## Adjusting pressure to reach a set maximum atomic spin moment in LiCrS2 (C2/m)

At which pressure would the maximum atomic spin moment of LiCrS2 (C2/m) come to 2.642 μB, within 0.004 μB? This was determined by PBEsol calculations in VASP. Runs were possible only at the following settings: 0, 1.5, 3 and 6 GPa.

The search began at 0 GPa, which gave 2.663 μB. A value that was too high came from the first run, which had used the setting at the end of the range. The search therefore continued with 1.5 GPa on the only side left, and this run gave 2.641 μB. This was within the tolerance of the target, and the search ended after two runs.